### Which of the crystals of four elements has the wanted volume per atom

This search runs through 11 crystals of four elements, one calculation at a time, until one has a volume per atom of 18.5 Å³, within 0.7 Å³. All calculations use SevenNet-0 in SevenNet.

The mean atomic mass of every candidate is already known and is listed in the table below.

| candidate | structure | mean atomic mass (u) |
|---|---|---|
| Ti2CdSnO6 | R3 | 42 |
| Al5Ga2BN8 | P3m1 | 25 |
| Al2In4Sb5N | P3m1 | 95 |
| Ga5SbP2N2 | R3m | 56 |
| NiCuPdSb | Pmmm | 88 |
| Y3Sc2GaN6 | Cm | 43 |
| Ga2In2As3P | R3m | 78 |
| Mg2SiGeSe6 | R3 | 62 |
| Al2In2SbAs3 | R3m | 79 |
| ScNb2VB4 | Cm | 41 |
| ScTaSn2O6 | Pmm2 | 56 |

Previous results for crystals of four elements point to a pattern. Those with a higher mean atomic mass tend to have a larger volume per atom, and this pattern steers the search. Starting with Ti2CdSnO6, we find a volume per atom of 13.0 Å³. Since the value falls short, the search moves to Ga5SbP2N2, whose mean atomic mass of 56 u is higher. It gives 18.9 Å³. With this, the target of 18.5 Å³ is met within the tolerance, and the search among the crystals is over.